# A wanted in-plane stress for ZrAlCN (P4/mmm), reached by changing the biaxial strain in the (001) plane

This search looks for the biaxial strain in the (001) plane that gives ZrAlCN (P4/mmm) an in-plane stress of -6.206 GPa, within 0.900 GPa. All runs use PBEsol in the unnamed plane-wave code. Calculations can be done for -1.5, -0.75, +0.75 and +1.5 % and for no other settings.

First setting +1.5 %. The value comes out as 7.232 GPa. Current value: too high. Since more stretching needs more tensile stress, the search moves toward -0.75 %. The run at -0.75 % gives -4.122 GPa. A straight line through the last two runs reaches the target at about -1.16 %. The nearest available setting is -1.5 %. It gives -8.659 GPa. The target -6.206 GPa lies between the results for -1.5 % and -0.75 %. These two are neighbours among the available settings. Both results are outside the tolerance. The closest is -0.75 %, at -4.122 GPa. Linear interpolation puts the target at about -1.09 %.